**Dependence of the density of states near the Fermi level of TaWMo (Fmm2) on thickness of a film with (010) faces**

This section locates, by PBE calculations in CP2K, the thickness of a film with (010) faces for which the density of states near the Fermi level of TaWMo (Fmm2) equals 0.78 states/eV per atom within 0.02 states/eV per atom. The geometries entering these calculations had been relaxed with PBEsol. Calculations are available only at 4.5, 6.8, 9.1 and 11.3 Å.

A first run at 11.3 Å returns 0.73 states/eV per atom.

At the extreme setting the first result was too low, which leaves settings on one side only. The next run, at 6.8 Å, gave 0.94 states/eV per atom.

The target lies between the results at 6.8 Å and 11.3 Å, so the next run is at 9.1 Å, which lies between them. It gives 0.78 states/eV per atom.

The result meets the target of 0.78 states/eV per atom within the tolerance, ending the search after three runs.